At what strain along [010] under uniaxial stress is the minimum direct gap of Mg2Al3GaO8 (Cm) 3.346 eV, to within 0.005 eV? We find out with PBEsol calculations in VASP. Runs are possible only at -2.4, -1.2, 0, +1.2 and +2.4 %.

The first try uses 0 % and yields 3.373 eV.

The value is too high. To learn which way it moves, we run at -1.2 % as well and obtain 3.398 eV.

The linear estimate from the last two runs is about +1.3 %. We run at +1.2 %, the closest available setting, and get 3.345 eV.

That is within the tolerance. The search ends after three runs.